For NaSbO3 (R-3), the thickness of a film with (10-11) faces is to be found at which the electron affinity equals 3.859 eV to within 0.030 eV. The question is answered by calculations with r2SCAN, using VASP. The crystal structures had been relaxed with PBE before these calculations. No settings other than 4.5, 9, 13.5 and 18 Å were considered in the calculations.

At 18 Å, the first run yields 4.408 eV. A value that was too high was obtained in the first run, which used one of the two extreme settings. The remaining candidates all lay on one side, and 9 Å was taken next. The result was 4.262 eV. The direction of the last step was correct, but the step was too small. A run at 4.5 Å, further in the same direction, gives 3.876 eV. The deviation from the target is within the tolerance. The search was therefore closed.